On the biaxial strain in the (001) plane required for a given minimum optical phonon frequency of CuAu (P4/mmm)

This problem asks for the biaxial strain in the (001) plane that brings the minimum optical phonon frequency of CuAu (P4/mmm) to 144.9 cm⁻¹, within 0.5 cm⁻¹. Each run is a PBEsol calculation in GPAW. A run may be performed at each of the settings -1, -0.5, 0, +0.5 and +1 %, but at no other setting.

The first run, at 0 %, gives 143.0 cm⁻¹.

The result lies below the target, and one run alone does not indicate the direction of change. A second run at +1 % gives 148.1 cm⁻¹.

Drawing a straight line through the last two points puts the target near +0.37 %. The next run is therefore made at +0.5 %, the nearest available setting, and gives 144.8 cm⁻¹.

This lies within the tolerance of the target value, and no further runs are needed.